The shear strain between [0001] and [1-100] is varied until the mean nearest-neighbour distance of Nb4CN3 (R-3m) equals 2.175 Å to within 0.001 Å. Each run is a calculation with PBEsol in Quantum ESPRESSO 7.5. The set of admissible settings is restricted to 0, +1.5, +3 and +4.5 %.

An initial calculation at 0 % yields 2.180 Å. With the first run placed at the limit of the range and its value above the target, the choice of direction is fixed. The workflow proceeds to +3 %, for which the result is 2.170 Å. The straight line through the two latest results crosses the target at about +1.5 %. Accordingly, the next run is made at +1.5 %, the closest available setting. It gives 2.175 Å. The result matches the target within the tolerance, and the workflow stops after three runs.